AlN (wurtzite): finding the biaxial strain in the (0001) plane that gives a chosen minimum direct gap

At what biaxial strain in the (0001) plane does the minimum direct gap of AlN (wurtzite) reach 6.18 eV, within 0.05 eV? Calculations with GLLB-SC in GPAW 26.7.0 answer this question. The structures used here come from an earlier relaxation with PBEsol. Only the settings -2, -1, 0, +1 and +2 % can be computed.

The first run, at -1 %, gives 6.74 eV. The result lies above the target. A single run cannot reveal the trend, so the next run is at -2 %. The value there is 6.93 eV.

By a linear estimate, the target lies at about +1.9 %. The closest setting we can use is +2 %, which gives 5.92 eV. The last two runs define a straight line. It meets the target at roughly +1.0 %, so the next run is at +1 %. The value is 6.19 eV. This value is close enough to the target of 6.18 eV. No further run is needed.